**Determination of the share of Zn replaced by Mg required for a target density in ZnSe (zinc blende)**

The density of ZnSe (zinc blende) was calculated with VASP at the PBEsol level for several values of the share of Zn replaced by Mg, until a value of 3.342 g/cm³ was reached within 0.100 g/cm³. The available settings are restricted to 0, 25, 50, 75 and 100 %.

The first calculation, performed at 75 %, yielded 3.742 g/cm³.

A second run at 50 % was made to determine the direction, since the first value was too high. It yielded 4.242 g/cm³.

A straight line through the last two runs reaches the target at about 95 %. The nearest available setting, 100 %, gave 3.279 g/cm³.

The target of 3.342 g/cm³ is thus met within the tolerance, and the search was concluded after three runs.